Calculations with PBE in GPAW were used to determine the share of Ir replaced by Ni for which Ir (fcc) reaches a mean nearest-neighbour distance of 2.49 Å, within 0.01 Å. Calculations are available only at 0, 25, 50 and 100 %, so the answer is limited to these settings.

Starting at 25 %, we obtain 2.69 Å.

Since the value is too high and one run cannot tell which way to go, we checked 0 % as well and found 2.73 Å.

The value moved away from the target, and the next run was therefore at 100 %, on the opposite side. It gives 2.49 Å.

This lies within the tolerance around the target of 2.49 Å, so the search ends after three runs.

Taken together, the runs described above are shown in the table below in the sequence in which they were done.

| share replaced (%) | mean nearest-neighbour distance (Å) |
|---|---|
| 25 | 2.69 |
| 0 | 2.73 |
| 100 | 2.49 |